We want the thickness of a film with (100) faces at which the ionisation energy of GeO2 (rutile) comes to 8.405 eV, give or take 0.005 eV, and we are finding it with PBE+D3 in CP2K. For the geometry, we relied on structures relaxed earlier with PBEsol. Runs are only possible at 6.6, 8.9, 11.1 and 13.3 Å.

The first run, at 13.3 Å, gives 8.313 eV. A value that is too low from the very end of the range narrows things down to one side. Our next run therefore used 8.9 Å, and it returned 8.406 eV. We are now within the tolerance of the target, so no further runs are needed. In total the search took two runs.